At which biaxial strain in the (100) plane does the density of HfPdSe4 (P2/m) come to 6.95 g/cm³, within 0.02 g/cm³? Calculations with rev-vdW-DF2 in CP2K answer this. For this exercise, the available settings are limited to -3, -1.5, 0, +1.5 and +3 %.

The search begins at 0 %, which gives 7.10 g/cm³. So far the result is too high, and it is known that stretching a crystal usually lowers its density. The search therefore continues with +1.5 % and obtains 7.02 g/cm³. A straight line through the last two runs reaches the target at about +2.8 %. The nearest available setting is +3 %, which gives 6.94 g/cm³. With this, the result is within the tolerance and we stop after three runs.